For WSnO5 (I4mm), I searched for the pressure that gives a density of 5.025 g/cm³ within 0.020 g/cm³, using PBEsol in VASP 6.6.1. The setting can only take the values 0, 2, 4 and 8 GPa.

A first run at 0 GPa yields 4.856 g/cm³.

Current result: too low. Pressure raises the density, so the correction points one way, and 4 GPa is the next run. It gives 5.031 g/cm³.

The target was 5.025 g/cm³, and this result is within the tolerance, which ends the search.